Matching a set static permittivity: survey of crystals that contain barium

The task is to find which of 8 crystals that contain barium has a static permittivity of 7.6, to within 0.3. The static permittivity is calculated for one candidate at a time with PBE+D3(BJ) in Quantum ESPRESSO 7.5. For each candidate, the band gap from previous calculations is tabulated below.

| candidate | band gap (eV) |
|---|---|
| BaCl2 (CdI2 type) | 5.1 |
| BaI2 (CdI2 type) | 3.5 |
| BaO2 (I4/mmm) | 2.3 |
| BaCl2 (fluorite) | 5.7 |
| BaCl2 (P-62m) | 4.6 |
| BaI2 (P-62m) | 3.0 |
| BaI2 (Pnma) | 3.3 |
| BaCl2 (Pnma) | 5.1 |

Earlier results for crystals that contain barium show that those with a larger band gap mostly have a lower static permittivity. This guides the choice of candidates.

First candidate: BaI2 (Pnma), giving a static permittivity of 11.4. The value exceeds the target. We therefore moved to BaCl2 (P-62m), whose band gap is larger at 4.6 eV, and obtained 11.7. The result for BaCl2 (P-62m) does not follow the trend with band gap, so the band gap is clearly not all that counts. Being too high, this points towards a larger band gap. The candidate BaCl2 (fluorite), with a band gap of 5.7 eV, gives 7.6. That identifies the crystal sought. The search is complete after three runs.